This search covers 10 crystals of space group P-6m2 that contain chlorine. The target is an effective electron mass of 0.365 mₑ, with a tolerance of 0.006 mₑ, and I calculate the candidates singly with PBEsol in Quantum ESPRESSO.

The table below gives the minimum direct gap of each candidate, as known from earlier calculations.

| candidate | minimum direct gap (eV) |
|---|---|
| RbBa2PCl2 | 1.31 |
| Tl3Br2Cl | 1.70 |
| Cs3BrCl2 | 4.48 |
| Cd2BrCl3 | 0.97 |
| Mg2BrCl3 | 2.84 |
| Zn2BrCl3 | 0.85 |
| KSr2AsCl2 | 0.56 |
| Ba2TlPCl2 | 0.63 |
| Ca2BrCl3 | 4.04 |
| CsSr2AsCl2 | 0.50 |

To choose the next candidate, I relied on earlier results for crystals of space group P-6m2 that contain chlorine: in these, a larger minimum direct gap mostly comes with a larger effective electron mass.

1. Starting with RbBa2PCl2, I get 0.347 mₑ for the effective electron mass.
2. The value is below the target. I therefore chose Tl3Br2Cl, with its larger minimum direct gap of 1.70 eV, and got 0.240 mₑ.
3. The result for Tl3Br2Cl moved away from the target, against the rule of thumb, so the minimum direct gap is not all that counts. I continue the search. Since the result is too low, I moved to Ca2BrCl3, whose minimum direct gap is larger at 4.04 eV. The result is 0.493 mₑ.
4. A straight line through the last two results puts the target at a minimum direct gap of about 2.86 eV. Of the remaining candidates, Mg2BrCl3 comes nearest (2.84 eV), and it gives 0.362 mₑ.

With this result, I have found the crystal I was looking for, after four runs.